## W3MoSi8 (P2/m): determination of the biaxial strain in the (010) plane that yields a target volume per atom

The target is a volume per atom of 12.6 Å³ for W3MoSi8 (P2/m), with an accepted deviation of 0.1 Å³. The required biaxial strain in the (010) plane is found from a series of PBEsol calculations in the unnamed plane-wave code. Runs are possible at the following settings only: -3.6, -2.4, -1.2 and 0 %.

A first calculation at 0 % yields 13.3 Å³. Because stretching a crystal usually gives it more volume and the current value is too high, -1.2 % is chosen for the next run. It yields 13.1 Å³. A straight line through the last two runs reaches the target at about -4.2 %. The nearest available setting, -3.6 %, is used next and gives 12.6 Å³. The search therefore ends, the target of 12.6 Å³ having been reached within the tolerance after three runs.

The runs described in this section are collected below in the sequence in which they were made.

| strain (%) | volume per atom (Å³) |
|---|---|
| 0 | 13.3 |
| -1.2 | 13.1 |
| -3.6 | 12.6 |